Here I looked for the pressure that gives Ti2O (CdI2 type) a volume per atom of 12.1 Å³, allowing a deviation of 0.1 Å³. All runs used GFN1-xTB in tblite. Since the calculations can only be done at 0, 2, 4 and 6 GPa, the question really comes down to which of these settings gets closest.

Starting at 0 GPa, the value is 12.5 Å³. The current result is too high, and pressure lowers the volume per atom. Putting those two together, the next setting to try was 4 GPa. It gave 12.3 Å³. Still not there, although the change went the right way. The next setting is 6 GPa, further on, and it gives 12.1 Å³. That is close enough to 12.1 Å³, so no further runs were needed.